# Selecting a crystal by transverse speed of sound from crystals of space group Pmn2_1

This section looks among 12 crystals of space group Pmn2_1 for one whose transverse speed of sound lies within 0.1 km/s of 3.6 km/s. Each candidate was calculated in turn with PBE in VASP 6.6.1. The table below lists the mean nearest-neighbour distance of each candidate, taken from earlier calculations.

```
candidate   mean nearest-neighbour distance (Å)
FePCl                                    2.2299
In2SeS                                   2.6075
GaAlN2                                   1.9231
GaAlSb2                                  2.6915
ZrTiN                                    2.1520
Si2Ge3Sn                                 2.4442
LiAgH2                                   1.8637
Al2SeS                                   2.3836
NiRuSi2                                  2.3534
ZrGeO4                                   1.9621
Ti2PdPtSi2                               2.4913
OsAsP                                    2.3629
```

In earlier results for crystals of space group Pmn2_1, those with a larger mean nearest-neighbour distance mostly had a lower transverse speed of sound. I relied on this when choosing the next candidate.

A first calculation for NiRuSi2 gave 4.0 km/s. This is too high, so I turned to a crystal with a larger mean nearest-neighbour distance: Ti2PdPtSi2, whose mean nearest-neighbour distance is 2.4913 Å. It gave 3.3 km/s. A straight line through the last two results put the target at a mean nearest-neighbour distance of about 2.4322 Å. Of the remaining candidates, Si2Ge3Sn came nearest (2.4442 Å) and gave 3.2 km/s. Contrary to the rule, Si2Ge3Sn took the value further from the target, which shows that the mean nearest-neighbour distance alone does not decide. As the result was below the target, the next candidate needed a smaller mean nearest-neighbour distance. OsAsP, with 2.3629 Å, gave 3.6 km/s. With this result inside the tolerance, this crystal is the one sought, found after four runs.